Bi (R-3m): setting the elastic constant C44 by pressure

The question is which pressure brings the elastic constant C44 of Bi (R-3m) to 16 GPa, within 1 GPa. Calculations with PBEsol in VASP 6.6.1 answer it. Runs are possible only at 0, 1, 2 and 4 GPa.

At 0 GPa, the first result is 11 GPa.

The first setting lay at the edge of the range. The resulting value was too low. The search could only continue in one direction. It continued with 2 GPa. The value there is 21 GPa.

The linear estimate from the last two runs is about 1.0 GPa. The closest setting on offer is 1 GPa. The result is 16 GPa.

This meets the target of 16 GPa within the tolerance. The search stops after three runs.

Below is the full list of runs, from first to last.

```
pressure (GPa),C44 (GPa)
0,11
2,21
1,16
```